## Selecting from zinc vacancies in crystals that contain selenium by defect formation energy

We search 16 zinc vacancies in crystals that contain selenium for one with a defect formation energy of 3.02 eV to within 0.08 eV, running PET-OMat-S calculations in UPET one candidate at a time.

Earlier calculations give the outward shift of the neighbours of each candidate, listed below.

```
candidate    crystal structure                                                                    defect  mean outward shift of neighbours (Å)
Mg3Zn3SeS5                P3m1                                Zn vacancy (next to 4 S), cell of 35 atoms                                 0.041
ZnSe                  wurtzite      Zn vacancy, +2% biaxial strain in the (0001) plane, cell of 35 atoms                                -0.102
MgZnSe2                   P3m1                                Zn vacancy (site 1 of 3), cell of 35 atoms                                 0.011
Zn3SeS2                    R3m                                Zn vacancy (site 1 of 6), cell of 35 atoms                                -0.038
ZnCd3Se2S2                  Cm                                              Zn vacancy, cell of 31 atoms                                -0.126
ZnBeSe2                    R3m                                              Zn vacancy, cell of 27 atoms                                -0.159
Zn5Be2Se3S4                R3m                                Zn vacancy (site 4 of 5), cell of 55 atoms                                -0.152
Zn6TeSe3S2                  Pm                                Zn vacancy (site 1 of 6), cell of 23 atoms                                -0.093
ZnCd2Se2S                 Imm2                                              Zn vacancy, cell of 29 atoms                                 0.001
ZnCdSeS                   Pmm2                                              Zn vacancy, cell of 31 atoms                                -0.063
Zn2BeTeSe2                P3m1                               Zn vacancy (next to 4 Se), cell of 23 atoms                                -0.077
ZnCdTeSe                    Cm  Zn vacancy, +2.25% biaxial strain in the (11-20) plane, cell of 31 atoms                                -0.094
Zn6Se5S                     Cm                                Zn vacancy (site 4 of 6), cell of 23 atoms                                -0.069
ZnCr2Se4                spinel                                              Zn vacancy, cell of 27 atoms                                -0.013
Zn2SeS                     R3m                       Zn vacancy (next to 3 S and 1 Se), cell of 27 atoms                                -0.021
Zn3Se2S                 P6_3mc                       Zn vacancy (next to 3 S and 1 Se), cell of 35 atoms                                 0.025
```

Earlier results for zinc vacancies in crystals that contain selenium show that those with a larger outward shift of the neighbours mostly have a higher defect formation energy. We use this to guide the choice.

1. The search begins with the Zn vacancy in Zn3SeS2, which gives 3.47 eV.
2. That is too high, so the next candidate should have a smaller outward shift of the neighbours: the Zn vacancy in Zn2BeTeSe2, with -0.077 Å. It gives 2.99 eV.

With this result within the tolerance, we have found our crystal after two runs in total.